Using r2SCAN in GPAW, we calculate the band gap of 9 crystals of space group P3m1 one by one until one reaches 0.699 eV, within 0.100 eV. The crystal structures were relaxed beforehand with PBE, a different method from the one used for the values here. The mean atomic mass of each candidate is already known and is listed in the table below.

```
candidate    mean atomic mass (u)
K2Sn2SbP                     78.1
MnHgPI                      103.4
Ga2InB3N6                    30.9
CsRbHfF6                     56.8
MgCdSe2                      73.7
Ag2Au7Sn2Bi                 170.1
Ga2AsP                       61.3
Ta4VWC6                      85.9
LuAlO3                       50.0
```

To choose among the candidates, we use what earlier results for crystals of space group P3m1 show: a higher mean atomic mass mostly comes with a smaller band gap.

The search starts with MgCdSe2, which gives 1.813 eV.

Because this is too high, we try Ta4VWC6, which has a higher mean atomic mass (85.9 u), and obtain 0.000 eV.

A straight line through the last two results puts the target at a mean atomic mass of about 81.2 u. Of the candidates left, K2Sn2SbP comes nearest (78.1 u), and it gives 0.366 eV.

The search stops here without a result. Applied to the results so far, the rule used in this search narrows the mean atomic mass of the wanted crystal to the interval from 73.7 u to 78.1 u. No untried candidate lies in that interval. The closest computed value is 0.366 eV, which is that of K2Sn2SbP.